The density of CsBr2F (P4/mmm) as a function of biaxial strain in the (001) plane

At what biaxial strain in the (001) plane does CsBr2F (P4/mmm) attain a density of 3.77 g/cm³, to within 0.01 g/cm³? Calculations with r2SCAN in GPAW are used to answer this. Calculations are available only at the following settings: 0, +1, +2 and +3 %.

At +2 %, the initial calculation yields 3.72 g/cm³.
The result up to this point is too low. Given that stretching a crystal usually lowers its density, the setting +1 % is examined next. It gives 3.79 g/cm³.
The adjacent settings +1 % and +2 % enclose the target of 3.77 g/cm³ between their results, and no further setting lies between them. Neither result is within the tolerance. The closest result is that of +1 %, 3.79 g/cm³, and a straight line between the two reaches the target near +1.3 %.